The target is a volume per atom of 14.2 Å³ for MoP (WC type), to within 0.1 Å³. Runs with PBE in VASP at different values of the pressure are used to locate it. The available settings for this search are 0, 2.5, 5 and 10 GPa, so the answer has to be taken from these alone.

Starting at 0 GPa, we obtain 14.5 Å³. Because pressure lowers the volume per atom, a result that is too high tells us which side of the range to try next. We therefore choose 5 GPa and obtain 14.2 Å³. The search is therefore complete after two runs.